The question here is which of 10 crystals of space group P4/nmm has a product of resistivity and mean free path of 9.1 ×10⁻¹⁶ Ω m², within 0.2 ×10⁻¹⁶ Ω m², where the product of resistivity and mean free path is calculated with PBEsol in VASP 6.6.1 one candidate at a time. Below is the volume per atom of every candidate as obtained in earlier calculations.

| candidate | volume per atom (Å³) |
|---|---|
| TaNi | 14.071 |
| TaPt | 16.432 |
| AgAu | 16.787 |
| ZrTiSi | 17.154 |
| HfTiGe | 17.755 |
| TaPd | 16.110 |
| InCu2 | 15.261 |
| Ti2Pd | 15.731 |
| V2Pd | 13.513 |
| NaCdSi | 22.463 |

Since earlier results for crystals of space group P4/nmm show that those with a larger volume per atom mostly have a larger product of resistivity and mean free path, we let the volume per atom guide which candidate comes next. For Ti2Pd, the first candidate, the calculation yields 9.5 ×10⁻¹⁶ Ω m². Because the result is too high, we choose TaNi next, whose volume per atom of 14.071 Å³ is smaller. Its value is 10.2 ×10⁻¹⁶ Ω m². For TaNi the result went away from the target despite its volume per atom, a reminder that the rule of thumb is only rough. The search continues. Because the result is too high, we choose V2Pd next, whose volume per atom of 13.513 Å³ is smaller. Its value is 9.1 ×10⁻¹⁶ Ω m². That matches the target of 9.1 ×10⁻¹⁶ Ω m² closely enough, and this crystal is the one the search was after.